**Screening crystals of space group I-4m2 for a target band gap**

We look among 16 crystals of space group I-4m2 for one with a band gap of 3.1 eV, within 0.1 eV. Each candidate is calculated separately with PBEsol+D3(BJ) in SIESTA. Previous calculations have already given the volume per atom of all candidates, summarised below.

```
candidate	volume per atom (Å³)
In5As2P3	26.215
Al2GaN3	10.671
Zn4CdSe3S2	22.041
Al3Ga2As5	22.666
Zn2HgTe2Se	28.009
Hg5SeS4	25.531
AlGa2SbAs2	24.420
Zn5SeS4	19.684
Al3Sb2As	26.621
Mg5SeS4	23.064
Al4GaAs3P2	21.672
Al5As2P3	21.173
Zn5Te2S3	22.412
In3Sb2As	31.882
Al4GaAs3N2	17.030
Al3Ga2Sb5	28.535
```

Earlier results for crystals of space group I-4m2 show that those with a larger volume per atom mostly have a smaller band gap. We use this to decide which candidate to try next.

The first calculation, for Al3Sb2As, gives 1.0 eV. The result is below target, so Al4GaAs3N2, with a smaller volume per atom of 17.030 Å³, is next. It gives 1.0 eV. With the value too low, the next choice is Al2GaN3, which has a smaller volume per atom of 10.671 Å³ and gives 3.1 eV. We have found the crystal we were looking for, after three runs.